**Finding a target effective electron mass among crystals of four elements**

Which of these 11 crystals of four elements has an effective electron mass of 0.222 mₑ, within 0.030 mₑ? To find out, we calculate the effective electron mass candidate by candidate, with PBEsol in the unnamed code.

The following table gives the minimum direct gap for each candidate, as obtained in earlier calculations.

| candidate | structure | minimum direct gap (eV) |
|---|---|---|
| ZnAlGaSe4 | I-4 | 1.9 |
| AlGa5As3P3 | Cm | 1.0 |
| Sr2CaMoO6 | I4/m | 2.4 |
| GaIn3Cd2O8 | R-3m | 1.0 |
| MgGaInS4 | R3m | 1.2 |
| BaPIO2 | Cmcm | 2.0 |
| ZrHfTi2O8 | C222 | 2.3 |
| LiAl2AgS4 | I-4 | 2.9 |
| Ba2ZrGeO6 | Amm2 | 2.5 |
| Zr2HfSiO8 | Pm | 2.8 |
| SrCaAsI | Pmm2 | 1.0 |

For crystals of four elements, earlier results suggest a simple trend: the minimum direct gap and the effective electron mass tend to rise together, so a larger minimum direct gap mostly means a larger effective electron mass. We let this trend guide the search.

1. We start the search with ZrHfTi2O8 and obtain 0.743 mₑ.
2. This is too high, so we turn to a crystal with a smaller minimum direct gap: MgGaInS4, whose minimum direct gap is 1.2 eV. It gives 0.204 mₑ.

Since this falls within the tolerance, this crystal is the answer, found after two runs.